Here the candidates are 12 crystals of space group P4/mmm, and the target is a density of 13.9 g/cm³ within 0.4 g/cm³. We compute it with optB88-vdW in VASP 6.6.1 for one crystal at a time.

The table lists the mean atomic mass of the candidates, which is known in advance.

| candidate | mean atomic mass (u) |
|---|---|
| MnPt | 125.01 |
| MgZn3O4 | 35.56 |
| FeNi6Pt | 75.39 |
| SrCrO2 | 42.90 |
| GaRh5P | 87.89 |
| TaWN2 | 98.20 |
| TaCo2Rh | 100.43 |
| LaY4Mg5 | 61.61 |
| Ba2ZrTiO6 | 50.97 |
| CdPbF4 | 65.93 |
| K2BrCl | 48.39 |
| CuPd2Sn | 98.77 |

Earlier results for crystals of space group P4/mmm show that those with a higher mean atomic mass mostly have a higher density. We use this to decide which candidate to try next. Starting with MgZn3O4, we find a density of 5.9 g/cm³. As the value falls short of the target, the next candidate is chosen with a higher mean atomic mass. This is GaRh5P (87.89 u), which yields 10.2 g/cm³. The result is below target, so MnPt, with a higher mean atomic mass of 125.01 u, is next. It gives 13.8 g/cm³. We have found the crystal we were looking for, after three runs.